Matching a band gap within crystals that contain zirconium

Target: a band gap of 3.73 eV ± 0.10 eV, among 9 crystals that contain zirconium. Each band gap is calculated individually with MS2 in VASP. Structures come from an earlier relaxation with r2SCAN. For all candidates, the mean atomic mass is known in advance:

| candidate | mean atomic mass (u) |
|---|---|
| ZrTa3Nb4N8 (P3m1) | 70 |
| ZrHf2TiO8 (C2/m) | 52 |
| Sr4ZrTi3O12 (Pmmm) | 39 |
| ZrTiTa2Si4 (Pm) | 77 |
| BaSrZr2O6 (Cmcm) | 50 |
| ZrSiS (P4/nmm) | 50 |
| ZrHfGe2O8 (Pm) | 45 |
| ZrMoN2 (P3m1) | 54 |
| ZrHfSn2O8 (Pm) | 53 |

The choice of candidate follows a trend seen in earlier results for crystals that contain zirconium: a higher mean atomic mass mostly comes with a smaller band gap. The first candidate is ZrHfGe2O8, with a band gap of 4.15 eV. The result is above the target. We move to a higher mean atomic mass and try BaSrZr2O6 (50 u), which gives 3.70 eV. This is the crystal the search was looking for.